### Reaching a set mean nearest-neighbour distance in Zn2CoMo (P4/mmm) by changing the shear strain between [001] and [110]

Target: a mean nearest-neighbour distance of 2.55 Å for Zn2CoMo (P4/mmm), with a tolerance of 0.01 Å. We vary the shear strain between [001] and [110] and calculate each case with PBE in SIESTA. The available runs are at 0, +2.25, +4.5 and +6.75 % only.

The first calculation is at 0 %, and it gives 2.62 Å.
The first run used an end of the available range and gave a value above the target. Only settings on one side remain, so +4.5 % is run next. It gives 2.58 Å.
From the last two runs, a straight line gives about +7.9 %. Closest available is +6.75 %, which gives 2.55 Å.
The result matches 2.55 Å within the tolerance, which ends the search after three runs.

The following table puts the runs described above side by side, in the sequence they were made.

```json
[
  {"strain (%)": 0, "mean nearest-neighbour distance (Å)": 2.62},
  {"strain (%)": 4.5, "mean nearest-neighbour distance (Å)": 2.58},
  {"strain (%)": 6.75, "mean nearest-neighbour distance (Å)": 2.55}
]
```